Finding the strain along [1-100] under uniaxial stress at which Sb (R-3m) reaches a target volume per atom

To answer at which strain along [1-100] under uniaxial stress the volume per atom of Sb (R-3m) reaches 32.08 Å³ within 0.01 Å³, runs with SevenNet-l3i5 in SevenNet are carried out. Only the settings -2.25, -1.5, -0.75 and 0 % were available for the runs.

First, −1.5 % is tried, giving 31.96 Å³. It is known that stretching a crystal usually gives it more volume. With the present value too low, the next run therefore uses 0 %, which yields 32.09 Å³. Here the tolerance is met, and the search stops after two runs in total. By interpolation between the runs, the exact value of 32.08 Å³ corresponds to about −0.115 %.